This page records a search for the strain along [001] under uniaxial stress at which the mean nearest-neighbour distance of W5Te8 (C2/m) comes to 2.6808 Å, with a tolerance of 0.0008 Å. All runs use r2SCAN in VASP. The set of possible runs is fixed: -1.5, -0.75, 0, +0.75 and +1.5 %.

The search begins with a run at 0 %, giving 2.6826 Å.

So far the result is too high, and we know that stretching a crystal usually moves its atoms apart. That points to −0.75 % as the next setting. It gives 2.6787 Å.

None of the available settings is within the tolerance. The target, 2.6808 Å, falls between the results for −0.75 % and 0 %, and these two are neighbours. Of the two, 0 % is closer, with 2.6826 Å. Drawing a straight line between the two results gives about −0.35 % for the target.